Effect of pressure on the maximum zone-centre phonon frequency without LO shift of Ta2O5 (C2/c)

This search finds the pressure that brings the maximum zone-centre phonon frequency without LO shift of Ta2O5 (C2/c) to 950.65 cm⁻¹, with a tolerance of 1.00 cm⁻¹. All runs were done with PBEsol in the unnamed plane-wave code. Only the settings 0, 3, 6 and 9 GPa can be used here, so any value in between has to be judged from these runs.

Starting at 0 GPa, we obtain 943.67 cm⁻¹.

Starting from an extreme setting, the first result was too low. Settings on that side are exhausted by definition, so we move inward to 3 GPa. The result there is 950.39 cm⁻¹. That result is close enough to the target, and the search ends.